We want to find the biaxial strain in the (0001) plane at which the in-plane stress of ScTaInC (P6_3mc) comes to -4.5 GPa, to within 0.4 GPa, using PET-OMAD-S calculations in UPET. The calculations can be done at -1.6, -0.8, +0.8 and +1.6 % and at no other settings.

At +0.8 %, the starting point, the result is 2.0 GPa.

Our current value was too high. Physics helps here: more stretching needs more tensile stress. That fixes the side of the next setting, -1.6 %, and the run there gave -4.2 GPa. That meets the target of -4.5 GPa within the tolerance, which ends the search after two runs.